Using PBEsol in VASP, the minimum optical phonon frequency is calculated for candidates from a set of 16 crystals of space group P3m1, one after another, until one reaches 63 cm⁻¹ within 6 cm⁻¹.

Earlier calculations give the bulk modulus of each candidate, as listed in the following table.

```
candidate   bulk modulus (GPa)
MgZn2CdO4                126.3
GaCuAg                   113.1
WMoB                     288.1
ZnSnN2                   141.0
MgBeO2                   151.2
WSi3C4                   229.9
AlWN2                    255.1
AlIn3Bi4                  37.3
MgZn2BeTe4                47.6
In3Sb2P                   48.1
MgCd2Se3                  50.6
TaWGe                    180.4
Si5Pb                     72.5
YAgSe2                    62.7
Mg2HgTe2Se                40.3
BaAlSiH                   53.5
```

Earlier results for crystals of space group P3m1 indicate that the bulk modulus and the minimum optical phonon frequency mostly rise together. Candidates with a higher bulk modulus are therefore expected to have a higher minimum optical phonon frequency.

1. For the first candidate, ZnSnN2, the calculated minimum optical phonon frequency is 90 cm⁻¹.
2. Since the result is above the target, a crystal with a lower bulk modulus is chosen next. This is GaCuAg, whose bulk modulus is 113.1 GPa, and its result is 71 cm⁻¹.
3. The value exceeds the target. The next choice is YAgSe2, which has a lower bulk modulus of 62.7 GPa, and the calculation gives 63 cm⁻¹.

This is close enough to the target of 63 cm⁻¹, and the search among the crystals ends here.